This entry records a search among 8 films that contain nickel for one with a maximum atomic spin moment of 3.7 μB, to within 0.1 μB. Candidates are calculated one after another using PBE in GPAW. From previous calculations, the following values of the mean nearest-neighbour distance are known for the candidates.

```
candidate       crystal structure                    film  mean nearest-neighbour distance (Å)
FeCoNi2B2(110)               Fmm2                   7.3 Å                               2.0346
Fe3Ni5Cu2(110)                  –  9 Å, Cu at the surface                               2.4790
MnInNi2(110)              Heusler                   6.4 Å                               2.5402
CoNiF4(010)                  Cmmm                  13.3 Å                               2.0134
NiCuRu(110)                  I4mm                   7.3 Å                               2.4785
MnNiGe(11-20)            P6_3/mmc                   4.1 Å                               2.5172
Ga2NiSe4(101)               I-42m                   4.9 Å                               2.3586
MnGaNi2(100)               I4/mmm                   5.7 Å                               2.4796
```

Among films that contain nickel, a larger mean nearest-neighbour distance has in earlier results mostly gone with a larger maximum atomic spin moment, and the selection is made accordingly. For NiCuRu(110), the first candidate, the calculation gave 0.9 μB. Too low. Following the rule of thumb, MnInNi2(110) was chosen next for its larger mean nearest-neighbour distance of 2.5402 Å, and it gave 3.7 μB. The result matches the target of 3.7 μB, so this is the crystal that was looked for. The search took two runs.